Which of 13 crystals of space group C2 has a band gap of 4.5 eV? A deviation of up to 0.2 eV is accepted. The band gap is computed with LAK in VASP 6.6.1, for one crystal after another. PBE was used for an earlier relaxation of the crystal structures. For all candidates, the mean atomic mass is known in advance. It is listed in the following table.

```json
[
  {"candidate": "In3B5N8", "mean atomic mass (u)": 32},
  {"candidate": "TaNbP2", "mean atomic mass (u)": 84},
  {"candidate": "Nb4As3P", "mean atomic mass (u)": 78},
  {"candidate": "Sn3Pb2C5", "mean atomic mass (u)": 83},
  {"candidate": "Ta3Nb3PN5", "mean atomic mass (u)": 77},
  {"candidate": "SiGeO4", "mean atomic mass (u)": 27},
  {"candidate": "Ga4In4Sb3As3P2", "mean atomic mass (u)": 87},
  {"candidate": "Ag4SiCO6", "mean atomic mass (u)": 47},
  {"candidate": "Mg2Ge2AsP3", "mean atomic mass (u)": 45},
  {"candidate": "TiGe2O6", "mean atomic mass (u)": 32},
  {"candidate": "Ti2SnO6", "mean atomic mass (u)": 34},
  {"candidate": "Si4GeSnO12", "mean atomic mass (u)": 28},
  {"candidate": "YScTaNbO8", "mean atomic mass (u)": 45}
]
```

Among crystals of space group C2, a higher mean atomic mass mostly goes with a smaller band gap. The search uses this to choose the next candidate.

The first candidate is SiGeO4. Its band gap comes out as 5.2 eV.

This result is too high. The next candidate therefore has a higher mean atomic mass. It is Ti2SnO6, with a mean atomic mass of 34 u. Its result is 4.1 eV.

This result is too low. The next candidate therefore has a lower mean atomic mass. It is Si4GeSnO12, with a mean atomic mass of 28 u. Its result is 4.4 eV.

This crystal is the one that was looked for. The search ends here.